Which biaxial strain in the (001) plane gives La3Y3TaNbO14 (P1) a strain normal to the plane of 0.5 %? A deviation of up to 0.1 % is accepted. The strain normal to the plane is calculated with PBEsol in VASP. Only -1.6, -0.8, +0.8 and +1.6 % are open to calculation.

A first calculation at -1.6 % gives 1.0 %. Current value: too high. Because a crystal that is stretched in a plane usually gets thinner across it, we move to +0.8 %. Result: -0.4 %. A straight line through the last two results points to -0.74 %. The nearest setting we can use is -0.8 %. It gives 0.5 %. This meets the target, 0.5 %, within the tolerance. The search took three runs.